**Target density: candidates among crystals of space group C2/c**

Using VASP 6.6.1 with PBE, we calculate the density of 12 crystals of space group C2/c one by one until one comes to 17.3 g/cm³, within 0.6 g/cm³. The mean atomic masses of the candidates, known in advance, are:

| candidate | mean atomic mass (u) |
|---|---|
| W | 183.8 |
| Re | 186.2 |
| Ga | 69.7 |
| MoS2 | 53.4 |
| Br | 79.9 |
| ZnSiP2 | 38.9 |
| InSbO2 | 67.1 |
| I | 126.9 |
| B4C | 11.1 |
| Ta | 180.9 |
| SbP2 | 61.2 |
| Cu | 63.5 |

For crystals of space group C2/c, earlier results link a higher mean atomic mass to a higher density in most cases. Candidates are picked with this in mind.

The first candidate is Ta, and its density comes out as 16.1 g/cm³. The value is short of the target, so we pick Re, whose mean atomic mass is higher at 186.2 u. The calculation gives 19.4 g/cm³. This is too high, so the next candidate has a lower mean atomic mass: W, with 183.8 u. It gives 17.6 g/cm³. The result is close enough to 17.3 g/cm³, and this crystal completes the search.